To find the pressure that brings the density of NaLaSn2O6 (Fm-3m) to 6.621 g/cm³ (within 0.020 g/cm³), I ran a series of r2SCAN calculations with the unnamed plane-wave code. Only the following settings are available for the runs: 0, 2.5, 5, 7.5 and 10 GPa.

A first calculation at 2.5 GPa comes out at 6.384 g/cm³.

At this point the result is too low. The physics helps here: pressure raises the density. So 7.5 GPa is the sensible next step, and it returns 6.546 g/cm³.

The linear estimate through the last two runs is about 9.8 GPa. Running the nearest setting, 10 GPa, gives 6.623 g/cm³.

That is within the tolerance, so the search stops here.

All of the runs discussed so far, in the sequence they were performed:

```
pressure (GPa)  density (g/cm³)
2.5                       6.384
7.5                       6.546
10                        6.623
```